Among 10 films that contain magnesium, we look for one whose ionisation energy comes to 5.2 eV, with a tolerance of 0.1 eV. We compute the ionisation energy candidate by candidate, using LDA in SIESTA 5.4.2. For the geometry, we rely on a prior relaxation with r2SCAN. From earlier calculations, I already know the band gap of every candidate:

| candidate | crystal structure | film | band gap (eV) |
|---|---|---|---|
| MgZnCd3Te5(11-20) | R3m | 9.0 Å | 1.703 |
| MgZn2Cd2Te5(11-20) | R3m | 6.7 Å | 1.850 |
| MgCd4Te4S(010) | Cm | 4.6 Å | 2.330 |
| MgZn4S5(100) | Imm2 | 3.8 Å | 3.342 |
| MgZn2Cd3O6(10-10) | P31m | 15.2 Å | 0.740 |
| Sr4MgZnN4(100) | Cmmm | 5.4 Å | 0.280 |
| MgPb3S4(10-10) | R-3m | 3.5 Å | 0.269 |
| Mg3HgSe2S2(11-20) | P3m1 | 10.4 Å | 1.890 |
| MgTe(001) | rock salt | 11.9 Å | 0.674 |
| MgS2(11-20) | R-3m | 21.9 Å | 0.889 |

Among films that contain magnesium, a larger band gap mostly goes with a higher ionisation energy, according to earlier results. This guides which candidate I pick next.

We begin the search with MgZn2Cd2Te5(11-20). Its ionisation energy comes out as 5.5 eV.

Because the result is too high, we move to a smaller band gap and choose MgZnCd3Te5(11-20) (1.703 eV). Its result is 5.5 eV.

With the result above the target, we turn to a smaller band gap. The candidate MgS2(11-20) has a band gap of 0.889 eV and gives 5.2 eV.

That is close enough to 5.2 eV, and the search ends with this crystal.